**Locating a crystal of required bulk modulus among crystals of space group P3m1 that contain carbon**

A crystal is sought among 14 crystals of space group P3m1 that contain carbon whose bulk modulus lies within 9.00 GPa of 142.71 GPa. The candidates are calculated in turn with MACE-MPA-0, run in MACE 0.3.16.

The formation energy of each candidate is known from earlier calculations and is listed below.

```
candidate,formation energy (eV/atom)
TiWC,-0.495
V3Ge2Sn2C3,0.510
TaCr4CN4,-0.409
SrZrCO,-1.494
ZrMoCN,-0.509
TaNb3SiC3,-0.578
TiMoCN,-0.632
TiCrC,-0.393
Nb6WC2N5,-0.686
Si12SnC3,0.274
HfV2SiC2,-0.469
TiMo3CN3,-0.508
Si7C5,0.091
TiMoC,-0.517
```

For crystals of space group P3m1 that contain carbon, earlier results suggest that a higher formation energy usually comes with a lower bulk modulus, so the choice follows that trend.

The first candidate is TaNb3SiC3. Its bulk modulus comes out as 258.35 GPa.

This is too high, so a crystal with a higher formation energy is taken next: Si7C5, with 0.091 eV/atom. It gives 137.53 GPa.

With a result this close to 142.71 GPa, this crystal is the one looked for, and the search is complete.